Using r2SCAN in the unnamed code, we determine at which pressure the Drude plasma energy of MoSi2 (I4/mmm) comes to 2.460 eV, within 0.008 eV. The data set covers the settings 0, 3, 6 and 12 GPa and no others.

The first run, at 0 GPa, gives 2.289 eV. Run one used an extreme setting and fell short of the target. With only one direction left to try, 6 GPa came next and gave 2.373 eV. The last two results, joined by a straight line, reach the target at about 12.2 GPa. Taking the nearest available setting, 12 GPa, gives 2.458 eV. That result is close enough to the target of 2.460 eV, and no further runs are needed.

All runs discussed so far are collected in the following table, in the order they were made.

```
pressure (GPa)	Drude plasma energy (eV)
0	2.289
6	2.373
12	2.458
```